Picking a crystal by density of states near the Fermi level from films with (010) faces

Target: a density of states near the Fermi level of 1.51 states/eV per atom (tolerance 0.02 states/eV per atom) among 9 films with (010) faces. I run PBEsol in GPAW 26.7.0 on one candidate after another. Table of mean nearest-neighbour distance for the candidates, taken from earlier calculations:

| candidate | crystal structure | film | mean nearest-neighbour distance (Å) |
|---|---|---|---|
| NiGe(010) | Pnma | 6.9 Å | 2.32 |
| VWSi4(010) | Cmmm | 15.6 Å | 2.53 |
| HfTaCrN3(010) | Imm2 | 6.5 Å | 2.09 |
| W2Si3Ge(010) | Amm2 | 9.1 Å | 2.53 |
| TaNbC2(010) | C2/m | 7.9 Å | 2.14 |
| TiTa3Nb2(010) | – | 14 Å, Ti at the surface | 2.76 |
| WP2(010) | Cmc2_1 | 22.3 Å | 2.27 |
| Sc3CoC4(010) | Immm | 8.6 Å | 1.81 |
| TaAgW3(010) | Cm | 9.1 Å | 2.66 |

In earlier results for films with (010) faces, mean nearest-neighbour distances and densities of states near the Fermi level mostly rise together, a larger mean nearest-neighbour distance with a higher density of states near the Fermi level. That guides which candidate I try.

First candidate: VWSi4(010). Its density of states near the Fermi level comes out as 0.54 states/eV per atom. Too low. I switch to a larger mean nearest-neighbour distance, choosing TiTa3Nb2(010) at 2.76 Å: 1.52 states/eV per atom. It matches 1.51 states/eV per atom within the tolerance, so this is the crystal I wanted.